Using PBE in VASP, we work through 10 crystals of space group Cmcm, one at a time, in search of a volume per atom of 9.9 Å³ within 0.5 Å³.

For all candidates, the mean atomic mass is known in advance, as the following table shows.

```
candidate   mean atomic mass (u)
Na3HfF8                     33.3
LuAl2In2Ni                  86.2
MgFe2O4                     28.6
Tm2Al9Ni3                   54.1
Mn3Fe2SiC                   45.2
CaIn4Fe                     92.5
Hf2VSb3                    128.9
SmCo2Sn4                   106.2
TbGa2In2Co                  97.8
La5Al3Fe2                   88.7
```

Earlier results establish a rule that holds for crystals of space group Cmcm: the mean atomic mass and the volume per atom mostly rise together. This rule steers the search.

1. The first candidate is Tm2Al9Ni3, and its volume per atom comes out as 15.7 Å³.
2. The value exceeds the target, so we move to MgFe2O4, whose mean atomic mass of 28.6 u is lower. It gives 9.8 Å³.

With this value within the tolerance, the search has found its crystal after two runs.